Calculations with rVV10 in the unnamed code were run on one candidate at a time to find which of 9 crystals that contain bismuth had a formation energy of -1.781 eV/atom, within 0.090 eV/atom.

The following values of mean nearest-neighbour distance, one per candidate, came from earlier calculations.

| candidate | mean nearest-neighbour distance (Å) |
|---|---|
| GeBi2Te4 (R3m) | 3.08 |
| PbBi2Te2S2 (R-3m) | 3.05 |
| BiSbSe3 (C2/m) | 2.76 |
| Ca2NbBiO6 (Pmm2) | 2.07 |
| GeBi2Te2Se2 (R-3m) | 3.00 |
| NbSn2BiO6 (Pmm2) | 2.08 |
| Bi3As (Cm) | 2.93 |
| Ga2GeBi2Se7 (P-3m1) | 2.79 |
| Ti2PbBiO6 (R3) | 2.02 |

For crystals that contain bismuth, earlier results indicated that formation energy mostly rose with mean nearest-neighbour distance, with a larger mean nearest-neighbour distance giving a higher formation energy. Candidates were chosen accordingly. The first candidate was GeBi2Te4, with a formation energy of -0.180 eV/atom. Since the last result exceeded the target, Ca2NbBiO6 was tried next, as its mean nearest-neighbour distance of 2.07 Å was smaller. It gave -2.514 eV/atom. Being too low, the value called for a crystal with a larger mean nearest-neighbour distance. NbSn2BiO6, at 2.08 Å, was chosen and gave -1.788 eV/atom. This crystal met the tolerance, and the search ended with it. In total, three runs were made.